For Li2MgSb2O7 (I4/mmm) I look for the pressure that brings the density to 4.859 g/cm³, give or take 0.030 g/cm³, using PBE in VASP 6.6.1. My calculations are restricted to 0, 3, 6, 9 and 12 GPa, so the answer has to come from those runs.

The first setting I try is 0 GPa. Result: 4.603 g/cm³. Pressure raises the density. With the current value too low, that points me to 6 GPa, and the run there gives 4.875 g/cm³. This is close enough to 4.859 g/cm³, and the search ends. Interpolated between the runs, the value would be exactly 4.859 g/cm³ at roughly 5.65 GPa.